Finding a target formation energy among crystals of space group R3

The goal is a formation energy of -0.416 eV/atom, within 0.100 eV/atom. The candidates are 12 crystals of space group R3. We calculate them one after the other with r2SCAN, using the unnamed plane-wave code. Here is the volume per atom for each candidate, taken from earlier calculations.

```
candidate   volume per atom (Å³)
Cd2SiSnO6                  11.62
Lu2MgHfO6                  12.42
YIn3O6                     13.20
Ge3Sn3P8                   22.64
Y3AlO6                     12.61
MgHfAl2O6                   9.70
ScAlGa2O6                   9.80
AlGa5As6                   22.78
AlB2N3                      7.39
Li2TaNbSe6                 22.30
Pt4Bi3Sb5                  24.01
AlGa2InO6                  10.08
```

For crystals of space group R3, earlier results show that a larger volume per atom mostly goes with a higher formation energy. We use this to pick the next candidate. Candidate 1 is MgHfAl2O6. We get a formation energy of -3.322 eV/atom. The result is too low. Next comes a crystal with a larger volume per atom. We take AlGa5As6 (22.78 Å³) and get -0.476 eV/atom. This matches the target of -0.416 eV/atom. The search ends here.